The biaxial strain in the (001) plane giving GaInN2 (P-4m2) a density of 6.567 g/cm³ (within 0.009 g/cm³) is sought. Each run uses PBE in Quantum ESPRESSO 7.5. Runs are available only at -3, -2, -1 and 0 %.

Start at 0 %. Result: 6.380 g/cm³. The result is too low, and stretching a crystal usually lowers its density. That points to -1 %, which was run next and gives 6.438 g/cm³.

From a linear fit to the last two runs, target near -3.2 %. Closest setting -3 % gives 6.567 g/cm³. This is within the tolerance around the target of 6.567 g/cm³, so the search ends here after three runs.